Biaxial strain in the (0001) plane as a means of setting the maximum zone-centre phonon frequency without LO shift of MgCl2 (R-3m)

Calculations with PBE+D2 in Quantum ESPRESSO are used to locate the biaxial strain in the (0001) plane at which the maximum zone-centre phonon frequency without LO shift of MgCl2 (R-3m) reaches 317.5 cm⁻¹ to within 2.0 cm⁻¹. Runs are limited to -1.2, 0, +1.2 and +2.4 %, and no intermediate settings are available.

A first calculation is made at 0 % and gives 340.7 cm⁻¹. As the result is too high and the direction of change is not yet known, a second calculation follows at −1.2 %. It yields 352.0 cm⁻¹. Drawing a straight line through the two most recent points gives about +2.5 % for the target. The closest setting we can use is +2.4 %, and it yields 318.5 cm⁻¹. This lies within the tolerance, and the search is complete after three runs in total.

The table below gives the complete set of runs described here, in chronological order.

\begin{tabular}{lr}
\hline
strain (\%) & max. phonon at Γ, no LO shift (cm⁻¹) \\
\hline
0 & 340.7 \\
-1.2 & 352.0 \\
2.4 & 318.5 \\
\hline
\end{tabular}